### Screening crystals of space group I4_1/amd for a wanted formation energy

Search over 10 crystals of space group I4_1/amd for a formation energy of -1.152 eV/atom within 0.050 eV/atom. Method: PBEsol in VASP, one candidate per run. Candidates with their known mean atomic mass:

```json
[
  {"candidate": "ScAgO2", "mean atomic mass (u)": 46.2},
  {"candidate": "HfTiSe4", "mean atomic mass (u)": 90.4},
  {"candidate": "CrCdO4", "mean atomic mass (u)": 38.1},
  {"candidate": "Fe2PO5", "mean atomic mass (u)": 27.8},
  {"candidate": "Fe2AsO5", "mean atomic mass (u)": 33.3},
  {"candidate": "HfTiS4", "mean atomic mass (u)": 59.1},
  {"candidate": "Fe2SbO5", "mean atomic mass (u)": 39.2},
  {"candidate": "LiYO2", "mean atomic mass (u)": 32.0},
  {"candidate": "ZnCdO2", "mean atomic mass (u)": 52.4},
  {"candidate": "Si2Ge", "mean atomic mass (u)": 42.9}
]
```

Among crystals of space group I4_1/amd, a higher mean atomic mass has mostly gone with a higher formation energy in earlier results, and the choice follows this.

The first candidate is CrCdO4, with a formation energy of -1.578 eV/atom. The result is too low. ZnCdO2, with the higher mean atomic mass of 52.4 u, follows and gives -1.185 eV/atom. The result meets -1.152 eV/atom within the tolerance, and this crystal is the one looked for.